Setting the transverse strain of Hg2TeSe (P3m1) by strain along [11-20] under uniaxial stress

This memo records a search for the strain along [11-20] under uniaxial stress at which Hg2TeSe (P3m1) has a transverse strain of 0.81 %, within 0.09 %, using PBEsol in Quantum ESPRESSO. Calculations can be carried out for -2.4, -1.2, +1.2 and +2.4 % only, and at no other setting.

A first calculation at +1.2 % returns -0.45 %. The current value is too low. Since a crystal that is stretched in one direction usually shrinks across it, the next run uses -2.4 %. It gives 0.86 %.

The result meets the target of 0.81 % within tolerance. The search ends after two runs. Interpolating between the runs places the exact value of 0.81 % near -2.26 %.